## Looking for a crystal with a chosen density among crystals that contain oxygen

In this part I wanted to find out which of 10 crystals that contain oxygen has a density of 6.74 g/cm³, within 0.08 g/cm³. I calculated the density for one candidate at a time with PBEsol+D3 in SIESTA 5.4.2. The candidates and their known mean atomic mass are given in the following table.

| candidate | structure | mean atomic mass (u) |
|---|---|---|
| AlGaCu2O4 | P-3m1 | 35.97 |
| SiO2 | rutile | 20.03 |
| KAgSiO3 | C2/c | 37.18 |
| CaSiO3 | cubic perovskite | 23.23 |
| Mg3Zn3SeO5 | R32 | 35.67 |
| SiGeSn2O8 | P-1 | 38.84 |
| ZnIn2O4 | spinel | 51.29 |
| KLaSn2O6 | Fm-3m | 51.14 |
| SiGe2SnO8 | P-1 | 35.00 |
| AlIn2Cu3O6 | C2/m | 45.27 |

Since earlier results for crystals that contain oxygen show that a higher mean atomic mass mostly means a higher density, I used the mean atomic mass to decide where to look next.

My first calculation was for KAgSiO3, with a result of 4.56 g/cm³. Because the result was too low, I looked for a higher mean atomic mass and chose ZnIn2O4 at 51.29 u. I got 6.69 g/cm³. This crystal matches the target of 6.74 g/cm³ within the tolerance, which ended my search.